This study seeks the pressure that brings the bulk modulus of HfC (rock salt) to 256.1 GPa, within 2.0 GPa, by means of PBEsol calculations with VASP. In the present work, only the settings 0, 4, 8 and 12 GPa were accessible to calculation.

A first calculation is made at 4 GPa, giving 271.4 GPa. This value is too high, and since a single run does not indicate the direction of change, a second run is made at 12 GPa. It gives 302.5 GPa. A straight line through the last two runs reaches the target at approximately 0.1 GPa. The nearest available setting, 0 GPa, gives 255.5 GPa. The value thus meets the target of 256.1 GPa within the stated tolerance, and the search ends here after three runs.